Which of these 11 crystals that contain oxygen reaches a maximum zone-centre phonon frequency without LO shift of 787.5 cm⁻¹ within 10.0 cm⁻¹? Running them in turn with MACE-MPA-0+D3(BJ) in MACE. Each candidate already has a calculated mean nearest-neighbour distance. The values are below.

```
candidate            mean nearest-neighbour distance (Å)
Mg4Zn3O7 (R3m)                                      2.12
SrCaHf2O6 (Cmmm)                                    2.17
CaTi3Pb2O9 (P4mm)                                   2.01
MgTiO3 (R3c)                                        1.89
Bi2SI2O (P-4m2)                                     2.88
SrTi2PbO6 (Fm-3m)                                   2.13
Ba2Sc3GaO8 (P3)                                     2.05
HfTi2Pb3O9 (P4/mmm)                                 2.14
In2SiGeO7 (Cm)                                      1.77
BaSr2Hf3O9 (P4/mmm)                                 2.23
LaTaO4 (P-4m2)                                      2.19
```

For crystals that contain oxygen, a larger mean nearest-neighbour distance mostly goes with a lower maximum zone-centre phonon frequency without LO shift. That is from earlier results. We use it to pick the next candidate.

1. First candidate: SrTi2PbO6. Maximum zone-centre phonon frequency without LO shift: 804.2 cm⁻¹.
2. The value is too high. With a larger mean nearest-neighbour distance of 2.17 Å, SrCaHf2O6 is next and gives 786.0 cm⁻¹.

Result for SrCaHf2O6 is 786.0 cm⁻¹, close enough to 787.5 cm⁻¹. Search ends after two runs.